# Which of the crystals that contain antimony comes closest to a target band gap

Among 11 crystals that contain antimony, which one reaches a band gap of 1.699 eV, within 0.050 eV? Candidates are calculated one by one with LAK in VASP 6.6.1. All calculations start from structures already relaxed with PBE. Already known for every crystal is the mean atomic mass, given in the table below.

| candidate | structure | mean atomic mass (u) |
|---|---|---|
| MgIrSb2 | R3m | 115.0 |
| Ag6BiSbSe6 | R3 | 103.7 |
| Ni3Sb | P6_3/mmc | 74.5 |
| AlGaIn2Sb4 | Fmm2 | 101.7 |
| Al6GaSbAs6 | Imm2 | 57.4 |
| TaPb2SbS6 | C2/m | 90.9 |
| Al4GaIn2Sb7 | Imm2 | 90.0 |
| VPbSbN | P3m1 | 98.5 |
| Ge2Sb2Te5 | Cm | 114.1 |
| La2CuAgSb4 | P-4m2 | 117.0 |
| Al2InSb3 | P3m1 | 89.0 |

Among crystals that contain antimony, a higher mean atomic mass mostly goes with a smaller band gap, at least in earlier results. That is a useful guide here.

For AlGaIn2Sb4, the first candidate, the calculation gives 0.491 eV. Since the result is below the target, I picked Al6GaSbAs6, with a lower mean atomic mass of 57.4 u, and got 1.675 eV. This crystal matches 1.699 eV within tolerance, which ends the search.